This entry records the search for a crystal, among 9 crystals of space group Fmmm, with a Fermi velocity of 3.5 ×10⁵ m/s, within 0.1 ×10⁵ m/s. The Fermi velocity is calculated with r2SCAN in VASP, one candidate at a time. The structural parameters on which these values rest were obtained in an earlier relaxation with PBE.

The following table lists the candidates together with their mean atomic mass, which is already known.

\begin{tabular}{lr}
\hline
candidate & mean atomic mass (u) \\
\hline
TaMo2 & 124.3 \\
WMo2 & 125.2 \\
Fe2Pd & 72.7 \\
FeMo2 & 82.6 \\
TiMo2 & 79.9 \\
TaW2 & 182.9 \\
Fe2Co & 56.9 \\
NbW2 & 153.5 \\
GeSn & 95.7 \\
\hline
\end{tabular}

The search is guided by earlier results for crystals of space group Fmmm: in these, a higher mean atomic mass is mostly accompanied by a higher Fermi velocity.

The initial calculation, for TaW2, returns 7.5 ×10⁵ m/s. Too high, so GeSn is tried next, with a lower mean atomic mass of 95.7 u. Its result is 9.6 ×10⁵ m/s. With GeSn, the value departs from the target rather than approaching it, so the mean atomic mass cannot be the sole guide. The search is continued. With the value too high, Fe2Pd is chosen next for its lower mean atomic mass of 72.7 u. The calculation returns 3.5 ×10⁵ m/s. The result is within the tolerance, and the search ends with this crystal.